This search looks for the share of Sb replaced by As at which Mg3Sb2 (C2/m) reaches a density of 3.815 g/cm³, within 0.030 g/cm³. I ran the calculations with PET-OMAD-S in UPET. The available settings are limited to 0, 25, 50, 75 and 100 %, and I have no runs at any other value.

The first run, at 25 %, gave 3.967 g/cm³.

The value is above the target. To find the direction, I tried 50 %, which gave 3.822 g/cm³.

The result lies within the tolerance of the target, so no further runs are needed.